Search for the share of S replaced by Se that brings the lattice parameter a of CdS (zinc blende) to 5.9299 Å, within 0.0100 Å. The values are calculated with PBE in Quantum ESPRESSO. Only the following settings are available: 0, 25, 50, 75 and 100 %.

The first run is at 50 %. It gives 6.0679 Å.

Too high. A single run cannot tell which way to go. The next run is at 0 %: 5.9367 Å.

The target was 5.9299 Å. This result is within the tolerance, so the search ends.